Setting the minimum direct gap of SeC2S2N2 (Pnma) by variation of biaxial strain in the (001) plane

Task: find the biaxial strain in the (001) plane at which SeC2S2N2 (Pnma) has a minimum direct gap of 2.503 eV (tolerance 0.006 eV). Calculations are run with EV93 in VASP. The calculations used structures previously relaxed with r2SCAN+D3(BJ). Runs are possible only at the following settings: 0, +1.2, +2.4 and +3.6 %.

At +3.6 %, 2.458 eV is obtained.
+2.4 % was chosen next, because the first run, made at one end of the range, had given a value that was too low and left settings on only one side. It gave 2.482 eV.
The last two runs, joined by a straight line, put the target near +1.4 %. At +1.2 %, the nearest available setting, 2.514 eV is obtained.
Neither +1.2 % nor +2.4 % gives a result within the tolerance, although the target of 2.503 eV lies between their results and no setting exists between the two. Closest result: 2.514 eV, for +1.2 %. The target would be reached at about +1.6 % on a straight line between the two results.